Using SIESTA with optB88-vdW, the band gap is calculated for one candidate at a time, to find which of 13 crystals that contain magnesium has a value of 4.746 eV, within 0.100 eV.

The table below lists the mean nearest-neighbour distance of each candidate, taken from earlier calculations.

| candidate | mean nearest-neighbour distance (Å) |
|---|---|
| Mg8Si2GeSn (I4/mmm) | 2.7978 |
| LiMgBi (P4/nmm) | 2.9314 |
| Y2Mg3Ag5 (Amm2) | 2.7440 |
| Ba2MgWO6 (Fm-3m) | 2.1561 |
| MgI2 (CdI2 type) | 2.9623 |
| MgAgPdSn (F-43m) | 2.8861 |
| Mg2Cd2TeS3 (P3m1) | 2.5591 |
| Mg3ZnO4 (P4/mmm) | 2.1240 |
| Mg2OsH6 (Fm-3m) | 1.8480 |
| MgGeO3 (R-3) | 1.9322 |
| Mg2SiO4 (spinel) | 1.8026 |
| KMg2AsS (I-4m2) | 2.5958 |
| Mg4SiSn (P4/mmm) | 2.8332 |

Earlier results for crystals that contain magnesium show that those with a larger mean nearest-neighbour distance mostly have a lower value of the band gap. This was used to guide the choice of candidates.

1. For the first candidate, LiMgBi, the calculated band gap is 0.000 eV.
2. The value is too low. The next choice is therefore Mg2SiO4, which has a smaller mean nearest-neighbour distance of 1.8026 Å, and its result is 4.780 eV.

This is within the tolerance of the target, so this crystal is the one that was looked for.